The biaxial strain in the (010) plane giving TiO2 (Pnma) a mean nearest-neighbour distance of 1.835 Å (within 0.001 Å) is sought. Each run uses PBEsol in VASP 6.6.1. Runs are available only at 0, +1.5, +3 and +4.5 %.

Start at +4.5 %. Result: 1.841 Å. +1.5 % was chosen next because stretching a crystal usually moves its atoms apart and the value so far is too high. It gives 1.830 Å. Estimate by straight line: +2.9 %. Next run at +3 %: 1.836 Å. At +3 %: 1.836 Å. Meets 1.835 Å. Search closed after three runs.

Summary of all runs above, oldest first:

```
strain (%)  mean nearest-neighbour distance (Å)
4.5                                       1.841
1.5                                       1.830
3                                         1.836
```